The goal is to find, among 10 crystals that contain germanium, one with a minimum direct gap of 2.1 eV ± 0.2 eV. Each candidate is calculated with rev-vdW-DF2 in CP2K 2026.2. All calculations start from structures relaxed with r2SCAN.

The mean atomic mass is available for each candidate beforehand:

| candidate | mean atomic mass (u) |
|---|---|
| Hf2GeSnO8 (Cmmm) | 56.4 |
| Zr2SiGeO8 (I-4m2) | 34.3 |
| Si3GeO8 (P2/m) | 23.7 |
| Mg4SiGeO8 (P3m1) | 23.3 |
| GeSnC2 (Cm) | 53.8 |
| Si5GeN8 (Pm) | 23.2 |
| ZnGePbSe4 (I-4) | 94.4 |
| ZrGeTe4 (Cmc2_1) | 112.4 |
| GeC (P3m1) | 42.3 |
| Si3GeO8 (C2) | 23.7 |

Previous results for crystals that contain germanium show mean atomic mass and minimum direct gap moving in opposite directions in most cases, with a higher mean atomic mass usually paired with a smaller minimum direct gap. This guides the selection.

Starting with Si3GeO8 (P2/m), we obtain a minimum direct gap of 3.9 eV. The result is above the target. We move to a higher mean atomic mass and try Hf2GeSnO8 (56.4 u), which gives 1.9 eV. After two runs, Hf2GeSnO8 reaches 1.9 eV and so matches 2.1 eV.